Calculations with PET-OMat-S in UPET are used to find out at which strain along the line at right angles to a shortest lattice vector under uniaxial stress the mean nearest-neighbour distance of NbWSeS3 (single layer) equals 2.4559 Å, to within 0.0006 Å. No run can be made at settings other than -1.5, -0.75, 0, +0.75 and +1.5 %.

At +1.5 %, the first calculation gives 2.4623 Å. The current result is too high. Since stretching a crystal usually moves its atoms apart, the next setting is chosen on the side that corrects this, which is 0 %. It gives 2.4577 Å. A linear estimate from the last two results places the target near -0.59 %. The next run is therefore at -0.75 %, the closest setting available, and it gives 2.4549 Å. The target of 2.4559 Å lies between the results for -0.75 % and 0 %, which are neighbouring settings, but neither result is within the tolerance. The closest is -0.75 %, with 2.4549 Å. A straight line between the two results reaches the target at about -0.48 %.